We want the share of Hf replaced by Zr at which the mean nearest-neighbour distance of Hf4CN3 (R-3m) comes to 2.2661 Å, give or take 0.0020 Å, and we are finding it with PET-OMAD-S in UPET. Runs are only possible at 0, 37.5, 62.5, 87.5 and 100 %.

We started at 62.5 % and got 2.2591 Å. Too low so far. To see which way the value moves, we ran a second point at 87.5 % and got 2.2659 Å. That is within the tolerance, so the search ends here after two runs.